Our aim was to find a candidate among 15 crystals of three elements with an effective hole mass within 0.100 mₑ of 0.501 mₑ. The calculations were done one crystal at a time in CP2K with PBE. The geometries were relaxed first, using PBEsol, and then kept fixed for these calculations. For each candidate, the minimum direct gap is known from previous calculations:

| candidate | minimum direct gap (eV) |
|---|---|
| YInN2 (P-3m1) | 1.04 |
| SnC5N8 (I-4) | 1.28 |
| Sc3TaO7 (C222_1) | 3.59 |
| LuGaO3 (C2/m) | 2.88 |
| ZnSnSe2 (P3m1) | 0.96 |
| SrPbF4 (R-3m) | 4.94 |
| HgPtO2 (P2_1/c) | 0.94 |
| Sc3Ga2N5 (R-3m) | 1.60 |
| Zn5Te3Se2 (R3m) | 0.61 |
| Hf3TiO8 (I-42m) | 3.55 |
| MgSc2O4 (I4/mmm) | 3.22 |
| ScAlN2 (Pm) | 0.73 |
| SrSnO2 (P2_1/m) | 1.93 |
| Ca6SnO8 (Fm-3m) | 3.25 |
| GaIn6P7 (R3m) | 0.51 |

Previous results for crystals of three elements suggest that the minimum direct gap and the effective hole mass tend to rise together: a larger minimum direct gap mostly means a larger effective hole mass. We let this guide our choice.

We started with ZnSnSe2, which gives 0.358 mₑ.

The result is too low. YInN2, with a minimum direct gap of 1.04 eV, is a candidate with a larger minimum direct gap, and it gives 0.442 mₑ.

This crystal fits the target of 0.501 mₑ, and the search ends after two runs.